Among 11 films with (001) faces that contain carbon, we look for a density of states near the Fermi level of 1.257 states/eV per atom, within 0.020 states/eV per atom, and run PBEsol in VASP on one candidate at a time.

Earlier calculations give the mean nearest-neighbour distance of each candidate, as the table lists.

```
candidate	crystal structure	film	mean nearest-neighbour distance (Å)
TaC(001)	rock salt	11.1 Å	2.17
Hf3C2N(001)	Immm	19.4 Å	2.24
ZrTaC2(001)	–	9 Å, Zr at the surface	2.21
Co2C(001)	Pnnm	11.4 Å	1.85
ZrC(001)	–	9 Å, Zr at the surface	2.29
TiC(001)	rock salt	8.6 Å	2.10
Nb2CN(001)	Pmmn	18.8 Å	2.16
Ta2NbC3(001)	Cmcm	4.4 Å	2.14
Mo2C(001)	Pbcn	5.2 Å	2.04
TiVC2(001)	–	8 Å, Ti at the surface	2.04
Ti2NbCN2(001)	Immm	9.1 Å	2.08
```

The choice follows a trend in earlier results for films with (001) faces that contain carbon: a larger mean nearest-neighbour distance usually comes with a lower density of states near the Fermi level.

We begin with Mo2C(001), which gives 0.694 states/eV per atom.

Since the value lies below the target, we choose a smaller mean nearest-neighbour distance and calculate Co2C(001) (1.85 Å), which gives 1.253 states/eV per atom.

With this result the search finds its crystal and stops after two runs.